**Selecting from crystals that contain arsenic by longitudinal speed of sound**

Which of 14 crystals that contain arsenic has a longitudinal speed of sound of 4.45 km/s, within 0.20 km/s? We calculate the longitudinal speed of sound one candidate at a time with MACE-MPA-0 in MACE.

Earlier calculations supply the mean nearest-neighbour distance for all candidates. We list them in the table below.

```
candidate      structure  mean nearest-neighbour distance (Å)
B4SbAsP2            Pmm2                                 2.04
GaB6As                C2                                 1.82
Ga5As3P2            Imm2                                 2.41
PdPtAs4              P-1                                 2.45
Al2Ga4SbAs2P3         Cm                                 2.43
Ca4BiAs             I4mm                                 3.14
Si2AsP3O14            P1                                 1.59
YAsO3                R3m                                 1.90
K5Sr2As3          I4/mmm                                 3.36
Al5As4P            I-4m2                                 2.45
Ta3As2P             Imm2                                 2.55
Ca2Ag2SbAs          Pmm2                                 2.82
In3AsP2             Imm2                                 2.60
Al4As3P               Pc                                 2.43
```

For crystals that contain arsenic, earlier results link a larger mean nearest-neighbour distance mostly to a lower longitudinal speed of sound. We pick candidates with this in mind.

We start with K5Sr2As3, which gives 3.42 km/s.

Since the value is too low, we choose Ca4BiAs, with a smaller mean nearest-neighbour distance of 3.14 Å, and obtain 4.01 km/s.

Fitting a straight line to the last two results places the target at a mean nearest-neighbour distance of about 2.98 Å. Ca2Ag2SbAs, at 2.82 Å, is the closest of those left, and its result is 3.45 km/s.

The result for Ca2Ag2SbAs moves away from the target, against the rule of thumb, so the mean nearest-neighbour distance is not all that counts. The search continues. We need a smaller mean nearest-neighbour distance and take PdPtAs4, with 2.45 Å. It returns 4.42 km/s.

The result satisfies the target 4.45 km/s, so the search ends here. It takes four runs.